Problem: find the biaxial strain in the (0001) plane for which the calculated volume per atom of BiTeCl (P6_3mc) lies within 0.03 Å³ of 32.76 Å³. Method: PBE+D3(BJ), in VASP 6.6.1. Only the following settings are available for runs: -0.8, 0, +0.8 and +1.6 %.

The run at −0.8 % comes first and gives 32.14 Å³. At this stage the value is too low. Physics helps with the next step: stretching a crystal usually gives it more volume. We therefore choose 0 %, which gives 32.39 Å³.

Still short of the target, we go on in the same direction to +1.6 %, which yields 32.77 Å³. This result is close enough to the target of 32.76 Å³, and we stop here after three runs.